For HfO2 (P4_2/nmc), the share of Hf replaced by Zr was sought at which the band gap equals 6.15 eV, within 0.03 eV. The answer was obtained from HSE06 calculations in VASP 6.6.1. The calculations were done on structures that had previously been relaxed with r2SCAN. No runs can be made at settings other than 0, 25, 50, 75 and 100 %.

A first run was made at 0 % and gave 6.38 eV. Since the first run already used an extreme setting and its value came out too high, the search could only continue in one direction. The next run was made at 50 %, which gave 5.96 eV. A straight line through the last two results gives about 27 % for the target. The nearest available setting is 25 %, which gave 6.14 eV. The target of 6.15 eV is met within the tolerance, so no further runs were needed.

The table below gives every run mentioned above, in the sequence in which it was carried out.

```
share replaced (%),band gap (eV)
0,6.38
50,5.96
25,6.14
```